# ZnHgTeS (R3m): finding the pressure that gives a chosen lattice parameter c

This section determines the pressure at which ZnHgTeS (R3m) attains a lattice parameter c of 20.258 Å, with a tolerance of 0.040 Å. All runs use r2SCAN in GPAW. Runs are possible at 0, 2, 4, 6 and 8 GPa and at no other setting.

Starting at 0 GPa, we obtain 20.684 Å. At this stage the value is too high. Because pressure usually shortens the lattice parameters, the search moves to 4 GPa. The result is 20.282 Å. With this result the target is met within the tolerance. In total the search took two runs.